This search looked for the biaxial strain in the (0001) plane that gave Al5GaAs3P3 (P3m1) a maximum zone-centre phonon frequency without LO shift of 461 cm⁻¹, within 1 cm⁻¹. The maximum zone-centre phonon frequency without LO shift was calculated with r2SCAN, using the unnamed plane-wave code. For this question, the available settings were -2, -1, 0, +1 and +2 %, and each run used one of these values.

The search began at 0 %, with a result of 465 cm⁻¹.

The value was above the target. Since one run could not show the direction, a second run was made at −2 %, which gave 475 cm⁻¹.

A linear estimate from the last two runs put the target at about +0.8 %. The closest setting available was +1 %, and the run there gave 461 cm⁻¹.

Since this lay within the tolerance, no further runs were needed, and three runs had been made in total.